# Search over share of Ca replaced by Pb for a chosen lattice parameter a of CaS (rock salt)

This search looks for the share of Ca replaced by Pb that brings the lattice parameter a of CaS (rock salt) to 5.881 Å, to within 0.010 Å, using PET-OMAD-S calculations in UPET. Only the settings 0, 25, 50, 75 and 100 % are supported for runs.

The first run, at 50 %, gives 5.788 Å. With one result too low and no direction known, the next run goes to 0 %. It gives 5.633 Å.

From the last two runs, a linear estimate places the target at about 80 %. At 75 %, the nearest setting available, the result is 5.850 Å. Not far enough yet, so the search continues in the same direction to 100 %, which gives 5.905 Å. Between 75 % and 100 % the result passes the target of 5.881 Å, but both values stay outside the tolerance and no further setting is available. The best result is 5.905 Å, at 100 %. A straight line through the two results reaches the target at about 89 %.

Each run mentioned so far is listed below, ordered by the time it was made.

| share replaced (%) | a (Å) |
|---|---|
| 50 | 5.788 |
| 0 | 5.633 |
| 75 | 5.850 |
| 100 | 5.905 |